### Controlling the volume per atom of LaFe4P12 (Im-3) with the strain along [111] under uniaxial stress

The question here is at which strain along [111] under uniaxial stress the volume per atom of LaFe4P12 (Im-3) comes to 14.00 Å³, to within 0.01 Å³. Calculations with PBE in GPAW are used to find it. The settings open to us are limited to -2.4, -1.6, -0.8 and 0 %, so only these can be considered.

A first run at 0 % gives a value of 14.21 Å³. The result is too high. Physics helps with the next choice here: stretching a crystal usually gives it more volume. Following this, we move to -1.6 %, which gives 14.07 Å³. A straight line through the last two runs reaches the target at about -2.40 %. The nearest setting available is -2.4 %, which gives 14.01 Å³. The result is within the tolerance of the target value, so no further runs are needed. In total the search took three runs.

The following table gathers every run discussed so far, listed in the order in which they were performed.

```
strain (%),volume per atom (Å³)
0,14.21
-1.6,14.07
-2.4,14.01
```